## Target effective hole mass among crystals of three elements

The aim is to find, among 10 crystals of three elements, one with an effective hole mass of 0.605 mₑ (tolerance 0.040 mₑ). Candidates are calculated one by one using PBEsol in VASP. The table below lists the minimum direct gap of each candidate, taken from earlier calculations.

```
candidate	structure	minimum direct gap (eV)
Cd3Se2S	Imm2	0.6
Zn3HgS4	Cm	1.1
Mg3SeS2	P31m	3.0
SnPb4Te5	I4/mmm	0.4
Sc2SO2	P6_3/mmc	2.7
Mg4Ta2Se9	P-3c1	0.4
HfGeO3	R3m	3.6
Au2GeS3	Cc	0.3
Hf3Ge3N8	P-6	1.6
ZnAg6Cl8	Fm-3m	1.0
```

Earlier results for crystals of three elements show that those with a larger minimum direct gap mostly have a larger effective hole mass, and this guided the choice of candidates.

Starting with SnPb4Te5, the calculated effective hole mass is 0.103 mₑ.

With the result too low, the next choice is Hf3Ge3N8, which has a larger minimum direct gap (1.6 eV). The calculation gives 1.294 mₑ.

Draw a straight line through the last two results. It reaches the target near a minimum direct gap of 0.9 eV. The closest remaining candidate is ZnAg6Cl8 (1.0 eV), and it gives 0.656 mₑ.

Too high. Moving to a smaller minimum direct gap, the search takes Cd3Se2S, at 0.6 eV, which returns 0.169 mₑ.

The search ended without a match. On the results gathered and the rule that guided the search, the wanted crystal should have a minimum direct gap between 0.6 eV and 1.0 eV, but none of the untried candidates falls in that range. The closest result was that of ZnAg6Cl8, at 0.656 mₑ.